For 12 point defects in crystals that contain nitrogen, the change in volume per atom is computed one by one with PBEsol using Quantum ESPRESSO 7.5, until a value of 2.5 % within 0.3 % is found.

For each candidate, the distance to the site's neighbours from earlier calculations is given in the table below.

\begin{tabular}{lrrr}
\hline
candidate & crystal structure & defect & mean distance to neighbours (Å) \\
\hline
GaAlN2 & P3m1 & 6.25\% O & 1.967 \\
ZrHfTiN3 & P3m1 & Bi-doped, cell of 24 atoms & 2.344 \\
Sc2AlN3 & Immm & Ti-doped, −1.5\% biaxial strain in the (001) plane, cell of 30 atoms & 2.111 \\
AlBN2 & Pmc2\_1 & 12.5\% Hg & 2.134 \\
Si2GeSn3N8 & Pm & 12.5\% C & 2.046 \\
Sc2AlInN4 & Pmm2 & Cd-doped, cell of 32 atoms & 2.366 \\
Ti2CN & R-3m & 25\% P & 2.284 \\
Al5GaN6 & P31m & 6.67\% Cd & 2.159 \\
Ga3InN4 & Pmn2\_1 & 16.7\% Sn & 2.114 \\
ScGaN2 & R-3m & Ti-doped, cell of 28 atoms & 2.128 \\
ScAl3N4 & Pm & 25\% Si & 2.434 \\
HfN & rock salt & P-doped, cell of 32 atoms & 2.403 \\
\hline
\end{tabular}

Among point defects in crystals that contain nitrogen, those with a larger distance to the site's neighbours have mostly been found to have a larger change in volume per atom as well. The choice is guided accordingly.

A first calculation is made for Ti-doped ScGaN2, giving -1.1 %. Too low a value calls for a larger distance to the site's neighbours, and Ti2CN with 25% P, with 2.284 Å, is calculated next, yielding 7.3 %. By a straight line through the last two points, the target lies near a distance to the site's neighbours of 2.195 Å. Al5GaN6 with 6.67% Cd, with 2.159 Å, comes closest and gives 2.5 %. Accordingly, Al5GaN6 with 6.67% Cd is the crystal sought, its value of 2.5 % meeting the target of 2.5 %.